**Search among crystals of space group Pmm2 for a target mean nearest-neighbour distance**

Among 14 crystals of space group Pmm2, I searched for one whose mean nearest-neighbour distance equals 2.3589 Å to within 0.0200 Å, using PET-OMAD-S calculations in UPET, one candidate at a time.

Each candidate's mean atomic mass is known in advance, as shown in the table below.

```
candidate     mean atomic mass (u)
KScZr2O6                        36
LiScTeS                         53
Al2InBSb4                       83
TiTa2WSi4                       88
HfTiSiGe                        82
Al5GaP6                         33
AlGaSbAs                        73
AlGaPN                          35
Al2Ga4AsP5                      47
SiSn                            73
Nb2SeS                          74
Ti2TaMoSi4                      61
Si3GeSnC3                       39
AlGa2InSbAs3                    78
```

I picked the next candidate using a trend seen in earlier results for crystals of space group Pmm2, where those with a higher mean atomic mass mostly also have a larger mean nearest-neighbour distance.

The first candidate is AlGaPN, whose mean nearest-neighbour distance comes out as 2.0627 Å.

Since the result falls short of the target, the next candidate has a higher mean atomic mass. I took LiScTeS (53 u) and obtained 2.4958 Å.

A straight line through the last two results puts the target at a mean atomic mass of about 47 u. Of the remaining candidates, Al2Ga4AsP5 comes nearest (47 u), and it gives 2.3691 Å.

This crystal is therefore the one I was looking for.